This search looked for the strain along [001] under uniaxial stress that gave Ni2SiGe (Pmn2_1) a mean nearest-neighbour distance of 2.3196 Å, within 0.0004 Å. The mean nearest-neighbour distance was calculated with PBE, using VASP. Runs were possible only at the settings -2.4, -1.2, 0, +1.2 and +2.4 %, so the calculations were limited to these values.

The first run, at 0 %, gave 2.3229 Å. At this point the value was too high. From physics, stretching a crystal usually moves its atoms apart. Following this, −2.4 % was run next and gave 2.3197 Å. Since this lay within the tolerance, no further runs were needed, and two runs had been made in total.